The question is which of 14 crystals of four elements has a band gap of 0.902 eV, within 0.200 eV. We calculate the band gap one candidate at a time, with GLLB-SC in GPAW. The crystal structures were relaxed beforehand with r2SCAN.

Each candidate's mean atomic mass is known in advance. Here they are.

```
candidate,structure,mean atomic mass (u)
Sr2HfTiO6,P4/mmm,50
ZnBeHgS3,P3m1,62
ZnCd3Te2Se2,P3m1,102
Cs2YAgCl6,Fm-3m,68
Zn4TeSe2S,Cm,72
ScNbPb2O6,P4/mmm,65
Cs2YAgBr6,Fm-3m,94
GaH3NF3,Aem2,18
Mg2Cd2Te3Se,Fmm2,92
Zn6P3I2Br,P31m,68
Si2GeSnO8,P3,31
ZnCd3Te2Se2,Amm2,102
HfTi2GeO8,P2,40
ZnPbSeS,Pmm2,96
```

In earlier results for crystals of four elements, the mean atomic mass and the band gap mostly move in opposite directions: a higher mean atomic mass tends to come with a smaller band gap. This informs which candidate we take.

For ZnPbSeS, the first candidate, the band gap is 1.153 eV.

Too high. The next candidate, ZnCd3Te2Se2 (P3m1), has a higher mean atomic mass of 102 u and gives 0.819 eV.

That matches the target of 0.902 eV, so this crystal is the one sought.